# Locating the pressure that yields a desired mean nearest-neighbour distance for Ni8SiGe3 (Imm2)

The aim is a mean nearest-neighbour distance of 2.341 Å (tolerance 0.002 Å) for Ni8SiGe3 (Imm2), to be reached by varying the pressure. Calculations use MACE-MPA-0 in MACE. No setting other than 0, 3, 6 and 12 GPa can be sampled.

Starting from 0 GPa, the calculation gives 2.365 Å. The value obtained so far is too high. It is known that pressure usually brings the atoms closer together, so the search moves to 3 GPa and obtains 2.353 Å.

The last two results, joined by a straight line, meet the target at roughly 6.0 GPa. At 6 GPa, the nearest setting, the calculation yields 2.341 Å. No further adjustment is required, as this result meets the tolerance.